Finding the share of In replaced by Al that gave In3AsP2 (Cm) a set lattice parameter c

The question was at which share of In replaced by Al the lattice parameter c of In3AsP2 (Cm) came to 9.98 Å, within 0.04 Å. This was answered by PET-MAD-S 1.6+D3(BJ) calculations in UPET. We could run the calculations at 0, 33.3, 50, 83.3 and 100 %, and at no other settings.

Started at 83.3 %. Result: 9.41 Å.

Since the value was too low and one run gave no direction, the next run was placed at 33.3 %. Result: 9.79 Å.

A straight line through the last two runs reached the target at about 8 %. The nearest available setting was 0 %, which gave 10.01 Å.

This result was close enough to the target of 9.98 Å, within the tolerance, and the search was finished.